Selecting from crystals that contain tin by formation energy

The task is to find, among 8 crystals that contain tin, a crystal whose formation energy is -0.77 eV/atom, within 0.03 eV/atom. Each candidate is calculated in turn with PBE+D3(BJ) as implemented in VASP.

The volume per atom of each candidate is known from earlier calculations and is listed in the following table.

```json
[
  {"candidate": "NaSn2 (Fd-3m)", "volume per atom (Å³)": 28.722},
  {"candidate": "ZrSn3S8 (C2/m)", "volume per atom (Å³)": 22.433},
  {"candidate": "GeSnSe4 (P-3m1)", "volume per atom (Å³)": 23.700},
  {"candidate": "TaSn2Se3S3 (P3m1)", "volume per atom (Å³)": 22.513},
  {"candidate": "SnO (P4/nmm)", "volume per atom (Å³)": 17.476},
  {"candidate": "TiSnTe4 (P2/m)", "volume per atom (Å³)": 28.626},
  {"candidate": "GeSnSbP (R3m)", "volume per atom (Å³)": 29.711},
  {"candidate": "NaSn2 (Fmmm)", "volume per atom (Å³)": 26.577}
]
```

Earlier results for crystals that contain tin show that those with a larger volume per atom mostly have a higher formation energy. This tendency guides the choice among the candidates.

Starting with NaSn2 (Fmmm), we obtain a formation energy of -0.16 eV/atom. Since the result is too high, the next candidate should have a smaller volume per atom. We choose TaSn2Se3S3, with 22.513 Å³, and obtain -0.56 eV/atom. The value exceeds the target, so we turn to a smaller volume per atom and calculate ZrSn3S8 (22.433 Å³), which yields -0.78 eV/atom. For ZrSn3S8 we obtain -0.78 eV/atom, which meets the target after three runs.